### The maximum zone-centre phonon frequency without LO shift of crystals that contain selenium: locating a match

The task: find, among 16 crystals that contain selenium, a crystal whose maximum zone-centre phonon frequency without LO shift equals 160 cm⁻¹ to within 7 cm⁻¹. rev-vdW-DF2 calculations in CP2K handle one candidate at a time.

Earlier calculations supply the mean nearest-neighbour distance for all candidates. We list them in the table below.

| candidate | mean nearest-neighbour distance (Å) |
|---|---|
| HfSeS (P2/m) | 2.5907 |
| TaMoSe2S2 (P-6m2) | 2.5100 |
| HfPtSe2S2 (P2/m) | 2.5015 |
| TiPtSe2S2 (P2/m) | 2.4705 |
| WMoTe3Se (P3m1) | 2.6982 |
| K3BaSe2I (P4/mmm) | 3.3570 |
| GeSb2Te3Se (R3m) | 2.9831 |
| IrSe2 (rutile) | 2.4703 |
| GeSeS (P3m1) | 2.5184 |
| TaMoSe4 (P-6m2) | 2.5802 |
| NbSe2 (CdI2 type) | 2.6212 |
| BaSe3 (C2/m) | 2.8562 |
| TaSnSe2S2 (Pm) | 2.5366 |
| Ga3CuAs2Se2 (P-4m2) | 2.4580 |
| Zn2Cd2Te3Se (R3m) | 2.6579 |
| ZnPb3Se3S (R3m) | 2.5994 |

For crystals that contain selenium, earlier results link a larger mean nearest-neighbour distance mostly to a lower maximum zone-centre phonon frequency without LO shift. We pick candidates with this in mind.

A first calculation for TaMoSe2S2 yields 391 cm⁻¹.

The result exceeds the target. Next comes K3BaSe2I, whose mean nearest-neighbour distance is larger at 3.3570 Å, and it yields 154 cm⁻¹.

With this the target 160 cm⁻¹ is reached, and this crystal is our answer. The search uses two runs.